Finding the strain along [111] under uniaxial stress that gives MnAl (CsCl type) a chosen uniaxial stress

The aim is to find the strain along [111] under uniaxial stress for which MnAl (CsCl type) has a uniaxial stress of -0.88 GPa, with a tolerance of 0.30 GPa. Each run is a calculation with TM in VASP. Keep in mind that runs exist for -1.5, -0.75, +0.75 and +1.5 % only.

Starting at +1.5 %, we obtain 4.49 GPa.
Given that the value is too high and that more stretching needs more tensile stress, the appropriate next setting is +0.75 %. It yields 2.21 GPa.
A linear estimate from the last two runs puts the target near -0.27 %. We use the closest available setting, -0.75 %, and get -0.72 GPa.
Since this is within the tolerance, the search is complete.